A target density among crystals that contain arsenic

The search looks among 10 crystals that contain arsenic for one with a density of 5.580 g/cm³, within 0.090 g/cm³. Each candidate is calculated in turn with revPBE+D3(BJ) in CP2K 2026.2. The table lists the candidates with their known mean atomic mass.

| candidate | structure | mean atomic mass (u) |
|---|---|---|
| Ga2AsP | Cm | 61.34 |
| Ga4Sb3As | P-43m | 89.89 |
| Al3In3As4N2 | P3m1 | 62.76 |
| Al2AsP | R3m | 39.96 |
| Ga2SbAs | P-4m2 | 84.03 |
| In2AsN | P-4m2 | 79.64 |
| GaInSbAs | Pmm2 | 95.31 |
| AlInBiAs | Pm | 106.43 |
| Al6GaSb2As5 | R3m | 60.70 |
| Mg2As2O7 | C2/m | 28.22 |

Earlier results for crystals that contain arsenic show that those with a higher mean atomic mass mostly have a higher density. This trend guided the choice of candidates.

The search begins with Al3In3As4N2, which gives 5.034 g/cm³.

This is too low. A crystal with a higher mean atomic mass is next. This is Ga2SbAs, with a mean atomic mass of 84.03 u. It gives 5.466 g/cm³.

By a linear estimate, the target lies at a mean atomic mass of about 89.64 u. The nearest candidate left is Ga4Sb3As (89.89 u). It gives 5.526 g/cm³.

The crystal meets the condition. The search took three runs.